Using UPET 0.3.1 with PET-OMat-S, we search for the share of S replaced by Se that brings the lattice parameter c of Na3BS3 (C2/c) to 8.848 Å within 0.009 Å. Calculations are available only at 0, 33.3, 66.7, 83.3 and 100 %.

A first calculation at 33.3 % yields 8.608 Å. Since the result is too low and a single run fixes no direction, 66.7 % is tried next and gives 8.756 Å. The last two results, joined by a straight line, meet the target near 87 %. At 83.3 %, the closest available setting, the value is 8.822 Å. Continuing beyond the last setting to 100 % gives 8.844 Å. This meets the target of 8.848 Å within tolerance, ending the search after four runs.

Below, each run is listed in the order in which it was made.

```
share replaced (%)  c (Å)
33.3                8.608
66.7                8.756
83.3                8.822
100                 8.844
```